## Finding the share of K replaced by Cs that gives KBr (CsCl type) a chosen volume per atom

This section looks for the share of K replaced by Cs that gives KBr (CsCl type) a volume per atom of 33.25 Å³, allowing a tolerance of 0.50 Å³. The calculations were carried out with PBE in VASP 6.6.1. For this part of the report, the only settings that could be modelled were 0, 25, 50, 75 and 100 %.

Starting at 100 % gives a value of 42.37 Å³. The first run used the setting at one end of the available range, and the value it gave was too high. This meant that only the settings on one side of it were left to try, so the next run used 75 %, which gave 40.43 Å³.

This is closer but still short of the target, so I moved further in the same direction to 25 %, which gives 35.84 Å³. Moving in the same direction but further, to 0 %, gives 32.98 Å³. The result is within the tolerance of the target, so the search finished after four runs.